Finding a target refractive index among crystals that contain oxygen

Among 15 crystals that contain oxygen, we want one whose refractive index is 1.928, within 0.020. The refractive index is calculated for each candidate in turn, with PBE in Quantum ESPRESSO. The crystal structures had been relaxed beforehand with PBEsol. From earlier calculations, the candidates have the following values of band gap:

```
candidate  structure  band gap (eV)
TaAgO3          R-3c            1.9
SrTiO3          P4mm            1.9
LiNbO3           R3c            3.5
AlBO3           R-3c            5.9
NaLiNb2O6         R3            3.2
ZrO2        I4_1/amd            4.0
LiTaO3           R3c            3.8
ScAl3O6        P-3m1            4.2
Mg4SiPbO8      F-43m            1.8
SrNb2O6       P4/mmm            1.6
ZrHfO4          Cmmm            3.7
SrHfO3          P4mm            3.9
GaCuO2      P6_3/mmc            1.0
BaTiO3          Amm2            2.2
GaBO3           R-3c            4.3
```

Earlier results for crystals that contain oxygen show that a larger band gap mostly goes with a lower refractive index. We use that to guide the choice.

1. The first candidate is GaCuO2, and its refractive index comes out at 2.432.
2. Too high. Next is LiTaO3, whose band gap is larger at 3.8 eV, and it gives 2.237.
3. The result is above target, so a larger band gap is called for. AlBO3 has 5.9 eV and comes out at 1.784.
4. We fell short, so the next pick has a smaller band gap. That is GaBO3, with 4.3 eV, giving 1.929.

This is the crystal we were looking for, so the search stops after four runs.